### Tuning the lattice parameter c of MgPbSe2 (R-3m) by share of Pb replaced by Sn

Calculations with PBE, done in VASP, are used to find the share of Pb replaced by Sn at which the lattice parameter c of MgPbSe2 (R-3m) comes to 20.29 Å, within a tolerance of 0.02 Å. For reference, the available settings are 0, 33.3, 66.7 and 100 %, and no others.

The search starts at 33.3 %, with a result of 20.53 Å.

The value is above the target, and a single run cannot tell the direction, so we try 100 % next. The result is 20.30 Å.

The result meets the target within the tolerance, which ends the search after two runs.